# Adjusting pressure to reach a target volume per atom in Zr (hcp)

This section finds the pressure at which the volume per atom of Zr (hcp) comes to 22.222 Å³, within 0.060 Å³, using calculations with PBEsol in CP2K. Calculations are available only at 0, 2, 4 and 6 GPa.

The calculation at 0 GPa, the first in the series, gives 22.677 Å³. So far the value is too high. It is known that pressure lowers the volume per atom, and this points to 4 GPa as the next setting. The calculation there gives 21.803 Å³. By a linear estimate from the last two runs, the target lies at about 2.1 GPa. The closest setting that can be used is 2 GPa, and it gives 22.224 Å³. Since the value is now within the tolerance, no further runs are needed. The search took three runs in all.

The following table gives every run mentioned above, listed in the order they were made.

```
pressure (GPa)  volume per atom (Å³)
0                             22.677
4                             21.803
2                             22.224
```